The aim was a minimum direct gap of 1.263 eV for Se (P3_221), within 0.050 eV, by adjusting the pressure. All runs were HSE06@PBE calculations in GPAW 26.7.0. The crystal structures themselves come from an earlier relaxation with r2SCAN+D3(BJ). I should mention that I'm limited to 0, 2, 4 and 6 GPa, and runs at any other setting aren't possible.

At 0 GPa, the starting point, the result was 1.712 eV. The first run used a setting at one end of the range, and its result was too high. That leaves only the settings on one side, so I tried 4 GPa next, which gave 0.952 eV. A linear estimate from the last two points puts the target at roughly 2.4 GPa, so the next run was at 2 GPa, the closest available setting, giving 1.230 eV. That falls within the tolerance, so no further runs were needed.